To find the strain along [010] under uniaxial stress that gives HfTiMo2C4 (C2/m) a density of 9.13 g/cm³ (within 0.01 g/cm³), I ran a series of r2SCAN calculations in the unnamed code. The set of settings is fixed at -3, -2, -1 and 0 %, and runs outside that set are not possible.

Starting at 0 %, the calculation gives 8.99 g/cm³. The value so far is too low. Since stretching a crystal usually lowers its density, the next setting to try is -2 %, which gives 9.08 g/cm³.

A linear estimate based on the last two runs suggests -3.1 %. The closest setting is -3 %, and the calculation there gives 9.13 g/cm³. That is within tolerance of the target, so the search stops here.